# Crystals that contain lutetium: screening by formation energy

Goal: find, among 13 crystals that contain lutetium, a crystal whose formation energy is −3.24 eV/atom within 0.10 eV/atom. Calculations use PBE in GPAW, one candidate at a time. Earlier calculations already give the volume per atom of every candidate, listed below.

<table>
<tr><th>candidate</th><th>structure</th><th>volume per atom (Å³)</th></tr>
<tr><td>LaLuO3</td><td>P3m1</td><td>14.9</td></tr>
<tr><td>Li2LuMg</td><td>Heusler</td><td>21.9</td></tr>
<tr><td>Lu2GaInO6</td><td>P-3m1</td><td>13.9</td></tr>
<tr><td>LuZrSb</td><td>I4/mmm</td><td>24.4</td></tr>
<tr><td>Lu2In3Sn3</td><td>Pmm2</td><td>25.1</td></tr>
<tr><td>LuYAl2O6</td><td>R3</td><td>10.5</td></tr>
<tr><td>LuY</td><td>WC type</td><td>31.0</td></tr>
<tr><td>LuVO4</td><td>I4_1/a</td><td>11.7</td></tr>
<tr><td>LuScO3</td><td>I4/mcm</td><td>13.5</td></tr>
<tr><td>LuYBiAs</td><td>R3m</td><td>27.2</td></tr>
<tr><td>LuAl2</td><td>cubic Laves</td><td>19.4</td></tr>
<tr><td>LuAl2BiO6</td><td>R3</td><td>10.9</td></tr>
<tr><td>LaLuAl2O6</td><td>P-3m1</td><td>12.7</td></tr>
</table>

Among crystals that contain lutetium, a larger volume per atom has mostly gone with a higher formation energy in earlier results, so the choice is made with that in mind.

1. First candidate: LuAl2BiO6, with a formation energy of −2.59 eV/atom.
2. Above target, so the next pick is LuYAl2O6, whose volume per atom, 10.5 Å³, is smaller. Result: −3.22 eV/atom.

Found it. This crystal meets the tolerance after two runs.